### Screening crystals of space group C222 for a target Young's modulus

Search among 12 crystals of space group C222 for a Young's modulus of 20 GPa, tolerance 3 GPa. Method: SevenNet-0 in SevenNet 0.13.0, one candidate per run. Earlier calculations give the mean nearest-neighbour distance of each candidate:

```json
[
  {"candidate": "AlGa2As3", "mean nearest-neighbour distance (Å)": 2.48},
  {"candidate": "Al6P5N", "mean nearest-neighbour distance (Å)": 2.19},
  {"candidate": "AuPdSn8", "mean nearest-neighbour distance (Å)": 2.84},
  {"candidate": "MgZn3Cd2O6", "mean nearest-neighbour distance (Å)": 2.04},
  {"candidate": "Ta2NbGe6", "mean nearest-neighbour distance (Å)": 2.68},
  {"candidate": "Ga6P5N", "mean nearest-neighbour distance (Å)": 2.26},
  {"candidate": "Ti2CO6", "mean nearest-neighbour distance (Å)": 1.58},
  {"candidate": "Li4AuPd3Pb4", "mean nearest-neighbour distance (Å)": 2.81},
  {"candidate": "CuAuSn8", "mean nearest-neighbour distance (Å)": 2.83},
  {"candidate": "ZrHfNb2O8", "mean nearest-neighbour distance (Å)": 2.05},
  {"candidate": "AlIn3Tl2Sb6", "mean nearest-neighbour distance (Å)": 2.82},
  {"candidate": "In6P5N", "mean nearest-neighbour distance (Å)": 2.43}
]
```

For crystals of space group C222, earlier results show a trend: those with a larger mean nearest-neighbour distance mostly have a lower Young's modulus. The search uses this.

Run 1 is Ti2CO6. The Young's modulus comes out at 61 GPa. Too high. We choose MgZn3Cd2O6, with a larger mean nearest-neighbour distance of 2.04 Å. It gives 87 GPa. The run on MgZn3Cd2O6 did not follow the mean nearest-neighbour distance trend. The result moved away from the target. The search goes on. Since the value exceeds the target, the search moves to Ta2NbGe6, whose mean nearest-neighbour distance of 2.68 Å is larger. Its result is 154 GPa. The result for Ta2NbGe6 moved away from the target, against the rule of thumb. The mean nearest-neighbour distance does not decide alone. The search continues. The next candidate, AuPdSn8, has a larger mean nearest-neighbour distance of 2.84 Å, since the last result was too high. It gives 22 GPa. The target was 20 GPa. This crystal meets it, so the search stops.